Here the question is which of 9 crystals of space group P4/mmm gives a maximum zone-centre phonon frequency without LO shift of 674.74 cm⁻¹. A deviation of 20.00 cm⁻¹ is allowed. The maximum zone-centre phonon frequency without LO shift is calculated candidate by candidate, using MACE-MPA-0 in MACE.

The table below shows the volume per atom for each candidate. These values come from earlier calculations.

| candidate | volume per atom (Å³) |
|---|---|
| LaNbC2 | 14.9 |
| SrNbAl2O6 | 10.2 |
| Hf2VRh | 17.7 |
| Fe2Co2N | 10.5 |
| HfVCN | 10.8 |
| K2SrSnCl6 | 35.8 |
| Mn3Zn4Re | 13.9 |
| Sr3Zr2SnO9 | 14.5 |
| CdSnSeS | 24.4 |

Earlier results cover crystals of space group P4/mmm. In them, the maximum zone-centre phonon frequency without LO shift is mostly lower where the volume per atom is larger. This helps decide which candidate to try.

1. The search begins with HfVCN. The maximum zone-centre phonon frequency without LO shift is 584.19 cm⁻¹.
2. Too low. The next candidate needs a smaller volume per atom. That is SrNbAl2O6, at 10.2 Å³. Its result is 831.78 cm⁻¹.
3. The result is above the target. A crystal with a larger volume per atom is needed. Fe2Co2N has a volume per atom of 10.5 Å³, and it gives 594.75 cm⁻¹.

Consider where the search now stands. Judging by the results and the search rule, the wanted volume per atom lies between 10.2 Å³ and 10.5 Å³. Every candidate still untried falls outside this interval. The best result so far is that of Fe2Co2N. It reached 594.75 cm⁻¹. The search therefore closes without a match.